We look for the biaxial strain in the (0001) plane that brings the mean nearest-neighbour distance of MgFeO3 (R-3) to 1.952 Å, with a tolerance of 0.002 Å, using PBE calculations in VASP 6.6.1. The set of available settings is limited to 0, +1.5, +3 and +4.5 %.

Starting at +1.5 %, we obtain 1.934 Å. Our value is too low. It is known that stretching a crystal usually moves its atoms apart, so the search continues with +3 %. This gives 1.943 Å. From a straight line through the two most recent points, the target lies near +4.5 %. At +4.5 %, the nearest available setting, the result is 1.952 Å. This result is close enough to the target, so no further runs are needed.